Among 11 crystals of space group P-3m1, the aim was a band gap of 4.5 eV to within 0.1 eV. Each candidate was calculated in turn with r2SCAN0 in VASP 6.6.1. The geometries used here came from an earlier relaxation with PBEsol.

For guidance, the mean atomic mass was already available for every candidate, as listed.

```
candidate  mean atomic mass (u)
Mg3As2                    44.55
Ce2SnO6                   54.99
ScInCu2O4                 43.86
CaMg2Bi2                 101.33
ScGaCu2O4                 38.22
Y2InN3                    55.78
ScAlCu2O4                 32.88
SrMg2Sb2                  75.95
Sc2InN3                   41.13
Mg3Sb2                    63.29
SrMg2As2                  57.21
```

Among crystals of space group P-3m1, earlier results had shown that the band gap was mostly smaller where the mean atomic mass was higher. We used this to pick candidates.

1. The first candidate was ScInCu2O4, with a band gap of 3.1 eV.
2. To bring the value up, we picked ScAlCu2O4, with a lower mean atomic mass of 32.88 u, and obtained 4.5 eV.

That matched the target of 4.5 eV, so the search stopped after two runs.